We looked for a crystal among 11 crystals of space group Cm whose mean nearest-neighbour distance is 1.64 Å, with a tolerance of 0.02 Å. Each candidate was calculated in turn with PBE+D3(BJ) in GPAW 26.7.0. For every candidate the mean atomic mass is already known, and we list it here.

| candidate | mean atomic mass (u) |
|---|---|
| V2AsPS6 | 40.01 |
| Ta2PdSe3S3 | 89.05 |
| Ga4TeSe3 | 80.43 |
| AsPN2F4 | 26.24 |
| GeSnSb4Te8 | 121.37 |
| Nb2AsPS6 | 48.41 |
| As4P3I3 | 77.33 |
| Ta2AsPS6 | 66.02 |
| In2TeSe | 109.05 |
| Nb2PdSe3S3 | 69.48 |
| Bi2Sb2Te3S3 | 114.05 |

For crystals of space group Cm, a higher mean atomic mass usually goes along with a larger mean nearest-neighbour distance, based on earlier results. This helped us choose the next candidate. We started with Ta2PdSe3S3, which gives 2.45 Å. Since this is too high, the next candidate should have a lower mean atomic mass. We chose AsPN2F4 (26.24 u) and got 1.64 Å. Since this is within the tolerance of the target, we can stop here.